Tuning the band gap of K2S3 (Cmc2_1) through the thickness of a film with (100) faces

To find the thickness of a film with (100) faces at which K2S3 (Cmc2_1) attains a band gap of 3.602 eV, within 0.020 eV, we performed a series of PBE0@PBE calculations with GPAW. Structural relaxation had been carried out separately with PBEsol before the properties were computed. Since runs are possible only at 3.6, 7.1, 10.7 and 14.3 Å, the answer is restricted to these values.

At 7.1 Å, the initial run gives 3.518 eV. With the value below the target and only one run available, we probed the dependence with a calculation at 3.6 Å, which gives 3.598 eV. This is close enough to the target of 3.602 eV to fall within the tolerance, which ended the search.